# Target volume per atom for Ge7Sn (P3m1): search over biaxial strain in the (0001) plane

For Ge7Sn (P3m1), the biaxial strain in the (0001) plane is varied until the volume per atom comes to 25.5 Å³ within 0.1 Å³. Runs use GPAW 26.7.0 with PBEsol. Each run must use one of the following settings: 0, +1, +2 and +3 %.

At +2 %, the first calculation gives 25.1 Å³.

The current value is too low. Since stretching a crystal usually gives it more volume, the next run uses +3 %, which gives 25.5 Å³. The tolerance is met, which completes the search after two runs.